## Looking through crystals that contain zinc for a set value of band gap

This search goes through 16 crystals that contain zinc one at a time, calculating the band gap with PBEsol in GPAW, until one reaches 0.770 eV within 0.050 eV. Earlier calculations give the following values of formation energy for the candidates.

| candidate | formation energy (eV/atom) |
|---|---|
| Li2ZnSnS4 (I-4) | -0.915 |
| Zn3Cd3Te5Se (P3m1) | -0.389 |
| MgZn2CdSe4 (Amm2) | -0.724 |
| Zn2CdSe3 (I-4m2) | -0.623 |
| ZnCd5Bi2P2 (Cmmm) | 0.130 |
| ZnSnO3 (Pnma) | -1.576 |
| Zn2Cd2Hg2Se3S3 (Pc) | -0.492 |
| ZnCd2Te2S (P3m1) | -0.441 |
| Zn2BeSe3 (Immm) | -0.363 |
| ZnWSe4 (P2/c) | -0.196 |
| MgZn2CdSe3S (Cm) | -0.806 |
| Zn3Pt3Sn2 (Pmm2) | -0.304 |
| TiZn (CsCl type) | -0.211 |
| LiZnPTeSe3 (P1) | -0.401 |
| ZnNiCu2 (P4/mmm) | -0.135 |
| Zn2Cd4Se3S3 (Pm) | -0.621 |

The choice is steered by earlier results for crystals that contain zinc, in which formation energy and band gap mostly move in opposite directions, a higher formation energy going with a smaller band gap.

A first run on Zn2Cd2Hg2Se3S3 returns a band gap of 0.215 eV. Too low. Moving to a lower formation energy, we try MgZn2CdSe3S (-0.806 eV/atom), which gives 1.304 eV. The last two results, joined by a straight line, point to a formation energy of about -0.652 eV/atom. Running Zn2CdSe3 (-0.623 eV/atom), the nearest remaining, gives 0.872 eV. On a straight line through the last two results, the target would lie at a formation energy of roughly -0.580 eV/atom. Among the remaining candidates Zn2Cd4Se3S3 comes closest, with -0.621 eV/atom. It gives 0.763 eV. Zn2Cd4Se3S3 gives 0.763 eV, close enough to 0.770 eV. Search closed after four runs.